Using SIESTA 5.4.2 with PBEsol, we look for the biaxial strain in the (001) plane at which the band gap of Na2WO4 (spinel) comes to 4.79 eV, to within 0.01 eV. At settings other than 0, +0.8, +1.6 and +2.4 %, no runs can be done.

The search begins at 0 %, with a result of 4.96 eV. With the first run at a limit of the range and its value too high, the remaining choices all lie on one side. The run at +0.8 % yields 4.91 eV. From the last two results, a straight line suggests roughly +2.72 %. The nearest choice is +2.4 %, which gives 4.80 eV. This falls within the tolerance, so the search for 4.79 eV ends with three runs.